Dependence of the density of states near the Fermi level of TiCo6W (P4/mmm) on the biaxial strain in the (001) plane

For TiCo6W (P4/mmm), the biaxial strain in the (001) plane is varied until the calculated density of states near the Fermi level equals 1.003 states/eV per atom within 0.005 states/eV per atom. All runs use LDA in FLEUR MaX-R8.1. Before these calculations, the structures had been relaxed with PBE. Calculations are available only at the settings 0, +0.75, +1.5 and +2.25 %.

The first run, at +1.5 %, gives 1.059 states/eV per atom. The first result exceeds the target. To learn which way the value changes, a second run is made at 0 %, and it yields 1.005 states/eV per atom. This is close enough to the target of 1.003 states/eV per atom, and the search stops.